**MgGeP2 (I-42d): finding the biaxial strain in the (100) plane that gives a chosen mean nearest-neighbour distance**

Goal: find the biaxial strain in the (100) plane at which MgGeP2 (I-42d) has a mean nearest-neighbour distance of 2.3595 Å (±0.0010 Å). All runs used r2SCAN+D3(BJ)-ATM in the unnamed plane-wave code. Runs are only available at -2, -1, 0, +1 and +2 %.

First run at +1 %, result 2.3823 Å.

Since stretching a crystal usually moves its atoms apart and the value so far is too high, 0 % is the next setting to try. It gives 2.3760 Å.

Drawing a straight line through the last two results gives about -2.6 %. At -2 %, the closest setting, the result is 2.3596 Å.

That is close enough, so the search stops after three runs.